Using r2SCAN in the unnamed plane-wave code, we work through 9 crystals with the zinc-blende structure, one at a time, in search of a bulk modulus of 111 GPa within 4 GPa. The following table shows the volume per atom of each candidate, taken from earlier calculations.

```
candidate  volume per atom (Å³)
CuTe                       24.9
InN                        15.6
HgSe                       29.6
GeSn                       28.8
ZnTe                       28.6
HgS                        26.1
CdO                        16.3
SiC                        10.3
SiSn                       27.2
```

Earlier results for crystals with the zinc-blende structure show that those with a larger volume per atom mostly have a lower bulk modulus. This guides the choice of candidates.

Our first calculation, for GeSn, gives a bulk modulus of 55 GPa.

The result is too low. A smaller volume per atom points to HgS, with 26.1 Å³, and the calculation gives 58 GPa.

The value falls short of the target, so we move to CdO, whose volume per atom of 16.3 Å³ is smaller. It gives 108 GPa.

With this value within the tolerance, the search has found its crystal after three runs.